Among 13 crystals with the cubic perovskite structure, I want the one whose minimum direct gap comes to 2.05 eV within 0.30 eV. The minimum direct gap is calculated with HSE06@PBE in GPAW, candidate by candidate. Before these calculations I had relaxed all crystal structures with PBEsol. The mean atomic mass is already known for every candidate:

```
candidate,mean atomic mass (u)
SrHfO3,62.8
LaInO3,60.3
HfGeO3,59.8
RbMgF3,33.4
LaAlO3,42.8
CaSnO3,41.4
HfSnO3,69.0
CsMgF3,42.8
NaMgF3,20.9
LiMgF3,17.6
KMgF3,24.1
LiPbBr3,90.8
CsCaF3,46.0
```

Earlier results for crystals with the cubic perovskite structure show that those with a higher mean atomic mass mostly have a smaller minimum direct gap. I use this to choose the next candidate.

I begin with SrHfO3 and get 5.87 eV. Since the value is too high, I pick LiPbBr3, whose mean atomic mass is higher at 90.8 u. Result: 1.93 eV. It matches 2.05 eV within the tolerance, so this is the crystal I wanted.